# A wanted volume per atom among crystals of three elements: search notes

Question: which of the 9 crystals of three elements has a volume per atom of 17.49 Å³, within 0.50 Å³? I calculate the volume per atom with PBE in VASP, one candidate at a time. For all candidates the mean atomic mass is known beforehand, as listed here:

| candidate | structure | mean atomic mass (u) |
|---|---|---|
| InAgRe2 | P4/mmm | 148.8 |
| Na4CoPd | Fmmm | 42.9 |
| Pr3Fe8B6 | Fmmm | 55.0 |
| ScAuSi | P-62m | 90.0 |
| Al5Cu5Ru2 | R3 | 54.6 |
| EuTiO3 | cubic perovskite | 49.6 |
| Si6SnC9 | P3m1 | 24.7 |
| Tb10Cd3Co | P6_3/mmc | 141.8 |
| ZrTiN2 | C2/m | 41.8 |

In earlier results for crystals of three elements, mean atomic masses and volumes per atom mostly rise together, a higher mean atomic mass with a larger volume per atom. That guides which candidate I try.

I begin with Al5Cu5Ru2 and get 13.60 Å³. The result is too low. Next is ScAuSi, with a mean atomic mass of 90.0 u, which is higher. It gives 17.62 Å³. This crystal meets the target of 17.49 Å³, and the search is over.